**A search of crystals of space group P4/nmm for a given minimum direct gap**

Which of 15 crystals of space group P4/nmm has a minimum direct gap of 1.46 eV, within 0.20 eV? The minimum direct gap is calculated with r2SCAN in VASP, one candidate at a time. The crystal structures were relaxed beforehand with PBEsol.

For guidance, here is the known mean atomic mass of each candidate:

```
candidate  mean atomic mass (u)
PbClF                        87
SrClF                        47
BiClO                        87
BaCdBiF                     119
BaCdPF                       75
NaLaMoO5                     42
NaZnAs                       54
KCdAs                        75
WO3                          58
NaCuSe                       55
CaClF                        32
MnPbAsF                      89
BaClF                        64
KLaTiO4                      41
LaBiSe2O                    104
```

Earlier work on crystals of space group P4/nmm links mean atomic mass to minimum direct gap. A higher mean atomic mass mostly comes with a smaller minimum direct gap. The choice of candidates follows this.

The search begins with LaBiSe2O. The result is 0.91 eV.

Below target. We move to a lower mean atomic mass and calculate MnPbAsF, at 89 u. This gives 0.67 eV.

The result for MnPbAsF moved away from the target, against the rule of thumb. So the mean atomic mass is not all that counts. The search continues. Since the result is too low, the next choice is BaCdPF, with a lower mean atomic mass of 75 u. The calculation gives 1.44 eV.

Its result lies within the tolerance of the target value, 1.46 eV. This crystal is the one sought.